This entry searches for the biaxial strain in the (0001) plane at which the density of Al4C3 (R-3m) is 3.01 g/cm³, allowing 0.01 g/cm³. PW91 calculations in GPAW 26.7.0 supply the values. The calculations can be set up at -1.6, -0.8, 0, +0.8 and +1.6 %, and at no other settings.

The first run, at 0 %, gives 2.92 g/cm³. The value so far is too low. Since stretching a crystal usually lowers its density, the next run moves to -0.8 %, which gives 2.96 g/cm³. Linearly, the last two runs point to about -1.80 %. The run at -1.6 %, as close as the settings allow, gives 3.00 g/cm³. That is close enough to the target of 3.01 g/cm³, and the search stops after three runs.